**Finding the strain along [100] under uniaxial stress at which KTlO (C2/m) reaches a target volume per atom**

To find the strain along [100] under uniaxial stress that brings the volume per atom of KTlO (C2/m) to 23.83 Å³ (tolerance 0.02 Å³), we ran a series of HSE06 calculations in VASP 6.6.1. Only the settings -0.8, 0, +0.8 and +1.6 % are accessible in the present set of runs.

The first run, at 0 %, gives 23.95 Å³.

At this stage the result was too high. It is known that stretching a crystal usually gives it more volume, so -0.8 % was chosen next, giving 23.84 Å³.

No further settings were tried, as this value falls within the tolerance. The search thus required two runs.